Calculations with PBEsol, performed with VASP, are used to establish at which biaxial strain in the (0001) plane the mean nearest-neighbour distance of SiGe6Sn3 (R3m) comes to 2.525 Å within 0.001 Å. The settings open to calculation are restricted to -1, -0.5, 0, +0.5 and +1 %.

A value of 2.515 Å results from the first run, at 0 %.

The value obtained so far is too low. Since stretching a crystal usually moves its atoms apart, the next run is made at +0.5 %, which gives 2.520 Å.

A linear estimate from the last two runs places the target at about +1.00 %. The run is therefore made at +1 %, the nearest available setting, and yields 2.526 Å.

With this result the target of 2.525 Å is reached within the tolerance, and the search is ended.